Target: a density of 6.08 g/cm³, within 0.20 g/cm³, among 11 crystals that contain germanium. Candidates are calculated sequentially with LDA in CP2K.

The table below gives the known mean atomic mass of every candidate.

```
candidate    structure  mean atomic mass (u)
Si5Ge2C          P-42m                    37
SiGe                P1                    50
ZnGeB4            Pmmm                    30
Ge3Sn4C           Amm2                    88
Si2Ge2Sn3Pb       Fmm2                    96
Cu3Ge           I4/mmm                    66
CaGaGeH           P3m1                    46
Ge2Sn             C2/m                    88
Si5GeC4           P3m1                    26
MgAg2GeSe4         I-4                    79
GeSn3             C2/m                   107
```

Among crystals that contain germanium, a higher mean atomic mass has mostly gone with a higher density in earlier results. The search uses this to decide which candidate to try.

First, MgAg2GeSe4 is calculated, giving 5.29 g/cm³.

The result lies below the target. We therefore move to a higher mean atomic mass and try Si2Ge2Sn3Pb (96 u), which gives 5.92 g/cm³.

This is the crystal the search was looking for, so it ends here.